The question is which share of Sr replaced by Ca gives Sr3V2O7 (I4/mmm) a mean nearest-neighbour distance of 2.0058 Å, allowing a deviation of 0.0030 Å. I answer it with the unnamed plane-wave code, at the PBEsol level. I can only run calculations at the following settings: 0, 33.3, 50, 83.3 and 100 %.

A first calculation at 33.3 % yields 2.0505 Å. That is too high, and one run does not show which way to go, so I make a second run at 50 %. It gives 2.0373 Å. From the last two runs, a straight line points to about 90 %. At 83.3 %, the nearest available setting, the result is 2.0178 Å. I keep going the same way, to 100 %, since the last step did not go far enough. It yields 2.0046 Å. This is within the tolerance, so I stop here. The runs, interpolated, place the exact value 2.0058 Å near 98.5 %.